We have 12 crystals of the Cu3Au type that contain nickel. We want one with a longitudinal speed of sound of 6.06 km/s, give or take 0.08 km/s. Each candidate is calculated separately with EAM in LAMMPS 22 Jul 2025.

First, the known values. Earlier calculations give each candidate's mean nearest-neighbour distance, as listed here.

| candidate | mean nearest-neighbour distance (Å) |
|---|---|
| NiAu3 | 2.80 |
| Al3Ni | 2.69 |
| NiAg3 | 2.82 |
| Ni3Au | 2.60 |
| Ni3Cu | 2.51 |
| AlNi3 | 2.50 |
| NiPt3 | 2.70 |
| NiPd3 | 2.71 |
| Ni3Pd | 2.57 |
| NiCu3 | 2.54 |
| ZrNi3 | 2.63 |
| Ni3Pt | 2.53 |

Here is a rule of thumb for crystals of the Cu3Au type that contain nickel. When the mean nearest-neighbour distance is larger, the longitudinal speed of sound is mostly lower. Earlier results support this, and we use it to choose.

We calculate ZrNi3 first and get 4.90 km/s. The value is below the target. Next comes a crystal with a smaller mean nearest-neighbour distance: AlNi3, at 2.50 Å. Its result is 6.04 km/s. This is close enough to 6.06 km/s. So this crystal is the one we wanted.